# Locating the pressure at which Si3N4 (P6_3/m) reached the desired volume per atom

The search concerned Si3N4 (P6_3/m): at which pressure would its volume per atom be 10.211 Å³, within 0.020 Å³? It was carried out with non-SCC DFTB in DFTB+ 25.1. No settings other than 0, 4, 8 and 16 GPa could be used for the runs.

A first run was made at 0 GPa. It gave 10.465 Å³.

Because pressure lowers the volume per atom, and the value up to this point was too high, 4 GPa was taken as the next setting. It yielded 10.337 Å³.

A straight line through the two most recent runs met the target at roughly 7.9 GPa. Since 8 GPa was the nearest available setting, it was taken next. It gave 10.219 Å³.

This result met the target of 10.211 Å³ within the tolerance, which ended the search after three runs.